**Finding the share of S replaced by Se at which CaS (rock salt) reaches a target mean nearest-neighbour distance**

This search varies the share of S replaced by Se for CaS (rock salt) until its mean nearest-neighbour distance comes within 0.01 Å of 2.88 Å. Each run uses PBEsol in Quantum ESPRESSO. Runs are possible only at 0, 25, 50, 75 and 100 %.

The first run, at 75 %, gives 2.91 Å.

The value lies above the target, and a single point gives no direction. We therefore try 50 % and get 2.88 Å. With this result inside the tolerance, the search ends. It takes two runs in all.